### Target density of AlBAs2 (P-4m2) and the pressure that yields it

Using VASP with r2SCAN, we locate the pressure at which AlBAs2 (P-4m2) reaches a density of 4.425 g/cm³ to within 0.020 g/cm³. The available settings are limited to 0, 2, 4 and 6 GPa.

At 0 GPa, the first calculation yields 4.295 g/cm³. So far the result is too low. From physics, pressure raises the density. This points to 2 GPa, and the run gives 4.380 g/cm³. The last step went the right way but not far enough, so we continue to 4 GPa. This gives 4.460 g/cm³. The target of 4.425 g/cm³ falls between the results of the adjacent settings 2 GPa and 4 GPa. Both miss the tolerance, so the search finds no suitable setting. The best of the two is 4 GPa, which gives 4.460 g/cm³, and a straight line between the results meets the target at about 3.1 GPa.